## Screening crystals that contain lithium for a specified volume per atom

Exercise: which of 13 crystals that contain lithium has a volume per atom of 20.319 Å³, within 0.400 Å³? The volume per atom is calculated with WC in GPAW 26.7.0, one candidate at a time. Each candidate's mean atomic mass is available from the start:

```
candidate     structure  mean atomic mass (u)
LiInS            P4/mmm                 51.27
LiInSe           P4/mmm                 66.91
LiZn2Rh         Heusler                 60.15
LiGaSe2           I-42d                 58.65
LiFeH4             Cmmm                 11.14
LiInO            P4/mmm                 45.92
Ba2NaLiPd2H6      P-3m1                 43.62
Li2HfPbSe4         Pmm2                 89.43
LiBe2Ge2         P4/nmm                 34.04
LiMg             P4/mmm                 15.62
LiCl          rock salt                 21.20
LiZnSb           P6_3mc                 64.69
LiAlSe2           I-42d                 47.97
```

For crystals that contain lithium, earlier results show that those with a higher mean atomic mass mostly have a larger volume per atom, so the choice follows mean atomic mass.

1. The first candidate is LiInSe, with a volume per atom of 24.716 Å³.
2. Since the value is too high, LiAlSe2 follows, its mean atomic mass being lower at 47.97 u. It yields 23.116 Å³.
3. The last two results, on a straight line, meet the target at a mean atomic mass of about 14.86 u. Nearest among those left: LiMg, 15.62 u, giving 20.146 Å³.

Its value matches 20.319 Å³ within the tolerance, so this is the crystal looked for.